Out of 11 calcium-doped crystals that contain oxygen, we look for a crystal whose change in volume per atom comes to -1.3 %, allowing 0.2 %. Its change in volume per atom is computed candidate by candidate with PBEsol in Quantum ESPRESSO.

The distance to the site's neighbours of every candidate is already known from earlier calculations, as the following table shows.

\begin{tabular}{lrrr}
\hline
candidate & crystal structure & defect & mean distance to neighbours (Å) \\
\hline
Sr3Ti2O7 & I4/mmm & Ca-doped, cell of 48 atoms & 2.73 \\
Sr2ZrHfO6 & I4/m & Ca-doped, cell of 30 atoms & 2.67 \\
Ba3SrNb2O9 & P-3m1 & Ca-doped, cell of 30 atoms & 2.88 \\
LiNbO2 & P6\_3/mmc & Ca-doped, cell of 32 atoms & 2.22 \\
SnO2 & P4\_2/mnm & Ca-doped, cell of 24 atoms & 2.24 \\
Sr2TiNbO6 & I4/m & Ca-doped, cell of 30 atoms & 2.77 \\
Sr4As2O & I4/mmm & Ca-doped, cell of 35 atoms & 2.70 \\
BaNaSrClO6 & F-43m & Ca-doped, cell of 40 atoms & 2.24 \\
YAsO4 & I4\_1/a & Ca-doped, cell of 24 atoms & 2.40 \\
Na2TaO3 & C2/m & Ca-doped, cell of 36 atoms & 2.36 \\
BaTiO3 & R3m & Ca-doped, cell of 45 atoms & 2.79 \\
\hline
\end{tabular}

The choice of candidates is guided by what earlier results show for calcium-doped crystals that contain oxygen, namely that those with a larger distance to the site's neighbours mostly have a smaller change in volume per atom.

We start with Ca-doped Sr4As2O, for which the calculation gives -0.5 %. Because the last value is too high, the next candidate should have a larger distance to the site's neighbours. Ca-doped Sr2TiNbO6, at 2.77 Å, is chosen and yields -0.9 %. If the last two results are joined by a straight line, the target falls at a distance to the site's neighbours of about 2.84 Å. The nearest candidate still available is Ca-doped Ba3SrNb2O9, at 2.88 Å, with a result of -1.1 %. This is within the tolerance around the target of -1.3 %, so the crystal sought has been found.